Screening crystals that contain titanium by band gap

This search goes through 11 crystals that contain titanium one at a time, calculating the band gap with WC in SIESTA, until one reaches 2.321 eV within 0.100 eV.

The table gives the mean nearest-neighbour distance of each candidate, taken from earlier calculations.

| candidate | mean nearest-neighbour distance (Å) |
|---|---|
| TiWO4 (I-4m2) | 1.95 |
| ZrTi2SnO8 (I-4) | 1.90 |
| ZrTiO4 (Cmmm) | 1.99 |
| TiPtSi2 (P2_1/m) | 2.48 |
| TiSiN2O (Cc) | 1.72 |
| TiSnPb2O6 (R3m) | 2.09 |
| Sc3TiN4 (Pm-3m) | 2.20 |
| TiWGe2 (Pmm2) | 2.66 |
| Ti3GeO8 (P3m1) | 1.78 |
| BaSrTiSnO6 (Pmmm) | 2.15 |
| Ba2ZrTiO6 (Pmm2) | 2.14 |

For crystals that contain titanium, earlier results show that a larger mean nearest-neighbour distance mostly goes with a smaller band gap. The choice of candidate follows this.

1. For TiWGe2, the first candidate, the band gap is 0.000 eV.
2. Too low. A smaller mean nearest-neighbour distance should help, so BaSrTiSnO6 (2.15 Å) comes next, giving 2.323 eV.

So this is the one, and the search is complete after two runs.